The question is which share of Ge replaced by Sn gives SiGe3O8 (Pmmm) a volume per atom of 9.1 Å³, with a tolerance of 0.1 Å³. Runs with MACE-MPA-0+D3(BJ) in MACE settle it. We can run the calculation only at 0, 33.3, 66.7 and 100 %.

The search opens with a run at 100 %. It yields 11.3 Å³. An extreme setting starts the search, and its result exceeds the target. This leaves candidates on one side only. Among them, 66.7 % comes next and gives 10.5 Å³. Drawing a straight line through the last two results, we expect the target at about 8 %. The nearest setting we can use is 0 %, which yields 9.1 Å³. This lies within the tolerance, and the search ends after three runs.

The table below collects the runs just described and keeps the order in which they were carried out.

<table>
<tr><th>share replaced (%)</th><th>volume per atom (Å³)</th></tr>
<tr><td>100</td><td>11.3</td></tr>
<tr><td>66.7</td><td>10.5</td></tr>
<tr><td>0</td><td>9.1</td></tr>
</table>